Which of these 15 crystals that contain copper has a volume per atom of 14.613 Å³, within 0.400 Å³? The volume per atom is calculated with CHGNet 0.3.0 in the chgnet package, one candidate at a time.

Below is the mean atomic mass of each candidate, known beforehand.

| candidate | structure | mean atomic mass (u) |
|---|---|---|
| CrCuF4 | Cmmm | 31.9 |
| Al3CoCu | P3m1 | 40.7 |
| Cu3Au | Cu3Au type | 96.9 |
| NiCu | P-3m1 | 61.1 |
| Al3CoCuRu | Amm2 | 50.7 |
| Ga2CuAgSe4 | I-4 | 78.3 |
| InCuO2 | P6_3/mmc | 52.6 |
| Ni2CuO4 | spinel | 35.0 |
| CuSeO4 | Cmcm | 34.4 |
| LaCuO2 | R-3m | 58.6 |
| CoCu2AuSn4 | P3m1 | 107.2 |
| InCuO3 | R3m | 45.3 |
| CuAsF4 | Cmmm | 35.7 |
| Ni3Cu2SbO8 | R-3m | 39.5 |
| MnCuAs | Pnma | 64.5 |

The choice here is guided by earlier results for crystals that contain copper, where a higher mean atomic mass has mostly come with a larger volume per atom. First up is Al3CoCuRu, with a result of 12.806 Å³. That is too low, so the next candidate has a higher mean atomic mass: NiCu, with 61.1 u. It gives 11.236 Å³. This does not follow the rule of thumb: NiCu moves away from the target. Other factors besides the mean atomic mass play a part, so more candidates are tried. To bring the value up, a crystal with a higher mean atomic mass is needed. Ga2CuAgSe4, with a mean atomic mass of 78.3 u, gives 24.126 Å³. Drawing a straight line through the two latest results, the target should lie near a mean atomic mass of 65.6 u. The closest remaining candidate is MnCuAs (64.5 u), which yields 14.534 Å³. So this is the crystal in question, and the search stops after four runs.